Which pressure gives NaCrSe2 (C2/m) a volume per atom of 20.65 Å³ within 0.06 Å³? Runs with PET-OMat-S in UPET answer this. The available settings are limited to 0, 1, 2 and 3 GPa.

Run 1 at 3 GPa: 19.94 Å³. It is known that pressure lowers the volume per atom. With the value too low, this favours 1 GPa, which gives 20.69 Å³. The search is complete after two runs, as this result lies within tolerance.